Shear strain ε_xz required for a target energy above the undeformed crystal in Ru (hcp)

This search looks for the shear strain ε_xz that gives Ru (hcp) an energy above the undeformed crystal of 9.7 meV/atom, with a tolerance of 0.7 meV/atom. All runs use PBEsol in the unnamed code. Runs are available only at +0.29, +0.57, +0.86, +1.14, +1.43, +1.71 and +2 %.

The search starts at +1.43 %, which gives 7.0 meV/atom.

So far the value was too low. The next setting, +1.71 %, lies on the side indicated by the fact that the energy rises as the crystal is deformed further. Its result was 9.9 meV/atom.

The target of 9.7 meV/atom is met within the tolerance, and the search is complete.